Among 13 crystals that contain gallium, one with a transverse speed of sound of 2.5 km/s is sought, within 0.1 km/s. The transverse speed of sound comes from PET-MAD-S 1.6 runs in UPET, one candidate after the other. The table lists the known mean atomic mass for each candidate.

| candidate | mean atomic mass (u) |
|---|---|
| AlGaIn4N6 (Cm) | 53.34 |
| AlGaInSb3 (Cm) | 96.13 |
| AlGa4As5 (R3m) | 68.05 |
| Ga2In4As3N3 (Cm) | 72.13 |
| Sc4AlGa3N8 (P-4) | 33.00 |
| Al4GaSb5 (I-4) | 78.65 |
| La3Ga2InPt3 (Amm2) | 139.58 |
| GaIn2Sb2As (C2/m) | 102.97 |
| Al3Ga4InSb8 (R3m) | 90.55 |
| ScAl2GaS6 (R3) | 36.10 |
| GaH2F (P4/mmm) | 22.68 |
| GaIn2BiSb2 (Imm2) | 125.31 |
| Ga3InSb4 (P3m1) | 101.38 |

In earlier results for crystals that contain gallium, mean atomic mass and transverse speed of sound mostly move in opposite directions. A candidate with a higher mean atomic mass is therefore expected to have a lower transverse speed of sound.

The first candidate is AlGa4As5, with a transverse speed of sound of 2.9 km/s.

That is too high, so the next candidate has a higher mean atomic mass: Al3Ga4InSb8, at 90.55 u. It gives 2.3 km/s.

The last two results, joined by a straight line, reach the target at a mean atomic mass of about 83.05 u. Of those left, Al4GaSb5 (78.65 u) is closest. It gives 2.4 km/s.

That matches 2.5 km/s within the tolerance. The search stops after three runs.